Among 10 crystals that contain boron, we looked for one with a formation energy of 0.19 eV/atom, within 0.04 eV/atom. The formation energy was calculated with rev-vdW-DF2 in VASP 6.6.1, candidate by candidate.

We started from earlier results. The table gives the volume per atom for each candidate.

| candidate | volume per atom (Å³) |
|---|---|
| ScBSb2 (Pmma) | 21.8 |
| NaBS2 (Pmc2_1) | 21.3 |
| Ga2B2SbN3 (Pmm2) | 15.0 |
| AlB3P4 (Pmm2) | 17.3 |
| GaB3N4 (C2/m) | 10.0 |
| AlB4PN4 (Cm) | 11.3 |
| AuBBrN (P3m1) | 16.3 |
| ScAlBN3 (Cmcm) | 9.9 |
| InB2PN2 (P3m1) | 10.3 |
| AgBS2 (Pmc2_1) | 19.1 |

Earlier results for crystals that contain boron showed a pattern. Those with a larger volume per atom mostly had a higher formation energy. This guided the choice.

AuBBrN was calculated first. The formation energy was 0.66 eV/atom. Above the target. A crystal with a smaller volume per atom was needed. We took AlB4PN4 (11.3 Å³), which gave −0.74 eV/atom. From the last two results, a straight line pointed to a volume per atom near 14.6 Å³. We took Ga2B2SbN3, whose volume per atom was 15.0 Å³. It gave 0.21 eV/atom. This crystal met the target of 0.19 eV/atom. The search ended.